Among 8 crystals of three elements, I looked for one with a minimum direct gap of 3.083 eV, within 0.060 eV, calculating the minimum direct gap with HSE06+D3(BJ) in VASP 6.6.1 for one candidate at a time. Before these calculations, the structures were relaxed with r2SCAN+D3(BJ).

The known values of mean atomic mass for the candidates are these:

| candidate | mean atomic mass (u) |
|---|---|
| InH2N (P3m1) | 32.71 |
| Al2TeSe (R3m) | 65.13 |
| GaInS3 (Cmc2_1) | 56.14 |
| Sn4TeS7 (P3m1) | 68.91 |
| BiTeI (P3m1) | 154.49 |
| HfTeSe (C2/m) | 128.35 |
| P8TeSe11 (P1) | 62.20 |
| H2Se6C7 (P-1) | 37.33 |

Earlier results for crystals of three elements show that those with a higher mean atomic mass mostly have a smaller minimum direct gap. I used this to guide the choice of candidates. Starting with GaInS3, I obtained a minimum direct gap of 2.958 eV. That is too low, so I took a crystal with a lower mean atomic mass next: H2Se6C7, with a mean atomic mass of 37.33 u. It gave 1.837 eV. With H2Se6C7 the result moved the wrong way, contrary to expectation from the mean atomic mass. Other factors evidently play a part, and I carried on with the search. As the value was too low, I moved to InH2N, whose mean atomic mass of 32.71 u is lower. It gave 3.110 eV. This crystal is therefore the one sought, found after three runs.